This section searches for the biaxial strain in the (0001) plane at which GaAlN2 (P3m1) has a maximum zone-centre phonon frequency without LO shift of 678.7 cm⁻¹, within 0.8 cm⁻¹. The runs use PBE in VASP. The data set covers 0, +0.75, +1.5 and +2.25 % and no intermediate settings.

Starting at 0 % gives a value of 684.8 cm⁻¹. Starting from an end of the range produced a value that was too high, so all remaining candidates lie on one side. Next in line is +0.75 %, with a result of 679.1 cm⁻¹. This is within the tolerance, so the search ends here.